This part asks at which biaxial strain in the (0001) plane the volume per atom of CdSe (wurtzite) comes to 28.888 Å³, with a tolerance of 0.080 Å³. To answer this, calculations were run with r2SCAN in VASP. Calculations can only be carried out at the following settings: -2.4, -1.2, 0, +1.2 and +2.4 %.

The value at +1.2 %, the first setting tried, is 29.306 Å³.

At this stage the value is too high. Since stretching a crystal usually gives it more volume, the search moved to 0 %, and the calculation there gave 28.930 Å³. The result is within the tolerance, so the search is complete after two runs.